At which share of Sr replaced by Ba does Sr2I2O (Ibam) reach a volume per atom of 35.251 Å³, within 0.200 Å³? I worked this out with MACE-MPA-0 calculations in MACE. Keep in mind that the calculations can only be done at 0, 25, 50, 75 and 100 %.

At 25 %, the first result was 33.990 Å³. It came out too low. To find out which way to go, I ran 75 % as well and got 36.196 Å³.

From a linear estimate through the last two runs, the target should be at about 54 %. At 50 %, the nearest available setting, the result was 35.159 Å³. With that, the target of 35.251 Å³ is met within the tolerance, and the search is done.